Finding the strain along [001] under uniaxial stress at which ReWMo2S8 (Pmm2) reaches a given uniaxial stress

At which strain along [001] under uniaxial stress does the uniaxial stress of ReWMo2S8 (Pmm2) come to 1.32 GPa, to within 0.30 GPa? We answer this question with PBE+D3(BJ) calculations in VASP 6.6.1. Runs may be carried out at -1.5, -0.75, +0.75 and +1.5 %, and at no other settings.

A first calculation at +1.5 % gives a value of 2.67 GPa. As the value found so far is too high and more stretching needs more tensile stress, the search continues with −0.75 %. The result at this setting is −1.42 GPa. A straight line through the last two runs reaches the target at about +0.76 %. The nearest available setting is +0.75 %, which gives 1.38 GPa. The result is within the tolerance, so the target of 1.32 GPa is met and no further runs are needed.